For Sn4Se5S3 (Cm), the strain along [100] under uniaxial stress required to bring the volume per atom to 26.838 Å³, within 0.020 Å³, was established by a series of PBE calculations with the unnamed plane-wave code. The search is limited to the values -1, -0.5, 0, +0.5 and +1 %, at which calculations can be performed.

A value of 26.770 Å³ resulted from the initial run at 0 %. The value obtained so far was too low. Since stretching a crystal usually gives it more volume, the search moved to +1 %, which gave 26.924 Å³. A linear estimate from the previous two runs suggests +0.44 %. Accordingly, +0.5 % was chosen as the nearest available setting, yielding 26.846 Å³. With this value, the target is reproduced within the tolerance, and the search was terminated.

All runs described above are listed in the following table in the order in which they were performed.

| strain (%) | volume per atom (Å³) |
|---|---|
| 0 | 26.770 |
| 1 | 26.924 |
| 0.5 | 26.846 |